Finding the pressure that gives InCuAg2 (P3m1) the wanted lattice parameter a

Let's find which pressure brings the lattice parameter a of InCuAg2 (P3m1) to 2.96 Å, within 0.01 Å. The calculations use r2SCAN in VASP. We can only run the calculation at a fixed set of settings, namely 0, 2, 4 and 6 GPa.

So first we try 0 GPa. That gives 2.98 Å. The value so far is too high. We know that pressure usually shortens the lattice parameters, so the next setting should lie on the side that corrects this. That points to 4 GPa, which gives 2.94 Å. A linear estimate from the last two points puts the target near 2.0 GPa. So we go to 2 GPa, the closest available setting, and get 2.96 Å. That is within the tolerance, so the search ends here, after three runs.